# Finding the biaxial strain in the (0001) plane that gives SiC2 (P3m1) a target density

This workflow looks for the biaxial strain in the (0001) plane that brings the density of SiC2 (P3m1) to 3.42 g/cm³, with a tolerance of 0.01 g/cm³. The calculations use PBE in VASP 6.6.1. Runs are available only at the following settings: -3.6, -2.4, -1.2 and 0 %.

The first run, at 0 %, gives 3.20 g/cm³. Because stretching a crystal usually lowers its density, and the value so far is too low, the workflow moves to -2.4 %. This run gives 3.34 g/cm³. From the last two runs, a linear estimate puts the target at about -3.8 %. The run is made at -3.6 %, the nearest available setting, and gives 3.42 g/cm³. This value matches 3.42 g/cm³ within the tolerance, which ends the search.